Which of the crystals that contain tungsten reaches the wanted density of states near the Fermi level?

We search 9 crystals that contain tungsten for one with a density of states near the Fermi level of 0.351 states/eV per atom, within 0.010 states/eV per atom, and calculate the density of states near the Fermi level with LDA in FLEUR MaX-R8.1 for one candidate at a time. We relax the crystal structures with r2SCAN+D3(BJ) before these calculations.

Each candidate comes with a known mean atomic mass, listed below.

```
candidate,structure,mean atomic mass (u)
TaWMoS6,P3m1,72.6
ReWS4,Cm,83.0
TaWTe2Se2,P3m1,129.7
ReWSe2S2,P-6m2,98.7
ReWTe2Se2,P3m1,130.5
TaWSe2S2,P3m1,97.8
WSnS4,Cm,71.8
NbWTe2Se2,P3m1,115.0
ReWS4,P-6m2,83.0
```

Earlier results for crystals that contain tungsten show that those with a higher mean atomic mass mostly have a higher density of states near the Fermi level, and this guides the choice.

The search begins with ReWS4 (Cm). Its density of states near the Fermi level is 0.463 states/eV per atom. To bring the value down, we take WSnS4, a crystal with a lower mean atomic mass of 71.8 u. The result is 0.357 states/eV per atom. With this result the crystal matches 0.351 states/eV per atom, and the search stops after two runs.